This section finds the pressure at which the density of MgZnSe2 (R3m) comes to 4.425 g/cm³, within 0.020 g/cm³, using calculations with PBEsol in Quantum ESPRESSO. Calculations are available only at 0, 1.5, 3, 4.5 and 6 GPa.

At 0 GPa, the first calculation gives 4.255 g/cm³. The value found up to this point is too low. Pressure raises the density, so the search moves to 3 GPa, where the result is 4.467 g/cm³. With the target between the results at 0 GPa and 3 GPa, 1.5 GPa is chosen next, between the two. It yields 4.365 g/cm³. Since 1.5 GPa and 3 GPa are neighbouring settings whose results bracket the target of 4.425 g/cm³, and neither is within the tolerance, no setting fits. The best available is 3 GPa, giving 4.467 g/cm³. Joining the two results by a straight line suggests about 2.4 GPa.

Each of the runs described so far appears in the table below, in the order in which it was carried out.

```
pressure (GPa)  density (g/cm³)
0                         4.255
3                         4.467
1.5                       4.365
```